Selection from crystals that contain phosphorus by band gap

Calculations with PBEsol+D3(BJ) (GPAW 26.7.0) were run on one candidate after the other to find which of 16 crystals that contain phosphorus has a band gap of 0.45 eV, with a tolerance of 0.06 eV. The geometries used here come from an earlier relaxation with r2SCAN.

For each candidate, the known mean atomic mass is given in the following table.

```
candidate      structure  mean atomic mass (u)
In4Sb3P             Pmm2                 106.9
AlGa2In3P6            Cm                  58.1
ZnGeAsP              P-4                  61.0
In3As2P           C222_1                  87.5
Ga5As4P             Imm2                  67.9
Al6AsP5               Cm                  32.6
In6SbAsP4           C222                  84.1
Al4Tl4SbAs3P4       P3m1                  87.2
Ge2PN3              P2_1                  36.4
Ca3P2              P-3m1                  36.4
AlGa4P4N              Cm                  44.4
Al3In3As5P            Cm                  69.2
Al6As5P             P3m1                  47.3
In4As3P            P-43m                  89.4
Al3Ga2P4N           Imm2                  35.8
Al4GaP4N            Imm2                  31.6
```

For crystals that contain phosphorus, earlier results indicate that the band gap is mostly smaller where the mean atomic mass is higher. This relation was used to choose candidates.

The first candidate is Al4Tl4SbAs3P4, with a calculated band gap of 0.00 eV. Below target. Next is Ga5As4P, chosen for its lower mean atomic mass (67.9 u), with the result 0.69 eV. The linear estimate based on the last two results is a mean atomic mass of about 74.6 u. Of the candidates not yet calculated, Al3In3As5P (69.2 u) lies nearest and yields 0.65 eV. Too high. A crystal with a higher mean atomic mass is chosen, In6SbAsP4 (84.1 u), and gives 0.00 eV. No crystal meeting the criterion was found. Taken together, the computed results and the search rule place the required mean atomic mass between 69.2 u and 84.1 u, and none of the candidates not yet computed lies in this window. The nearest value obtained was 0.65 eV, for Al3In3As5P.